Biaxial strain in the (0001) plane as a control on the mean nearest-neighbour distance of Al2AsP (R3m)

This search looks for the biaxial strain in the (0001) plane that brings the mean nearest-neighbour distance of Al2AsP (R3m) to 2.424 Å within 0.001 Å. All runs use MACE-MPA-0 in MACE. Only the settings 0, +1, +2 and +3 % were available for the runs.

The search begins at 0 %, with a result of 2.403 Å. The value so far is too low. Since stretching a crystal usually moves its atoms apart, the next setting is +1 %, which gives 2.411 Å. From a linear estimate through the last two runs, the target lies near +2.6 %, so the next run is at +3 %, the closest setting available. It gives 2.424 Å. Here the target of 2.424 Å is met within the tolerance, after three runs in total.

The complete set of runs, in the order in which they were made, is given in the table below.

| strain (%) | mean nearest-neighbour distance (Å) |
|---|---|
| 0 | 2.403 |
| 1 | 2.411 |
| 3 | 2.424 |